### The strain normal to the plane of BP (wurtzite) as a function of biaxial strain in the (0001) plane

Calculations with PET-OMat-S in UPET are used to answer one question: at which biaxial strain in the (0001) plane does BP (wurtzite) reach a strain normal to the plane of 0.12 %, within 0.01 %? The available settings are limited to -1, -0.5, +0.5 and +1 %. Other settings cannot be computed.

The first run, at +1 %, gives −0.09 %.
Here the result is too low. Since a crystal that is stretched in a plane usually gets thinner across it, we can tell where to look rather than guess. The next run uses −0.5 %, and it yields 0.06 %.
From the last two points, a straight line predicts the target at roughly −1.10 %. At −1 %, the nearest available setting, we get 0.12 %.
We are now within the tolerance, and the search is complete.